Finding the biaxial strain in the (001) plane that gives Ta3Nb4VN8 (Cm) a chosen volume per atom

Here we search for one setting. What biaxial strain in the (001) plane brings the volume per atom of Ta3Nb4VN8 (Cm) to 10.59 Å³? We accept any result within 0.04 Å³. The runs use the unnamed code with PBEsol. We can only run the calculation at a fixed set of settings. These are -2.4, -1.2, 0, +1.2 and +2.4 %.

We start at 0 %. The result is 10.39 Å³.

So far the value is too low. Since stretching a crystal usually gives it more volume, the search moves to +1.2 %. That run gives 10.59 Å³.

The result lies within the tolerance. The search is over after two runs.